### SrTi2SnO6 (P4/mmm): finding the pressure that gives a target mean nearest-neighbour distance

The question addressed by these CHGNet 0.3.0 calculations in the chgnet package is at which pressure the mean nearest-neighbour distance of SrTi2SnO6 (P4/mmm) equals 2.1019 Å, within a tolerance of 0.0020 Å. Only the settings 0, 2, 4 and 8 GPa were available for the runs.

At 0 GPa, the first calculation gives a value of 2.1349 Å. At this point the result is too high. It is known that pressure usually brings the atoms closer together. This points the search toward 4 GPa, where the value is 2.1179 Å. A linear estimate from the last two results places the target near 7.8 GPa, so the next run is at 8 GPa, the closest available setting. It yields 2.1027 Å. The result lies within the tolerance, and the search is complete after three runs.

The following table gathers every run from the preceding description, in chronological order.

```
pressure (GPa)	mean nearest-neighbour distance (Å)
0	2.1349
4	2.1179
8	2.1027
```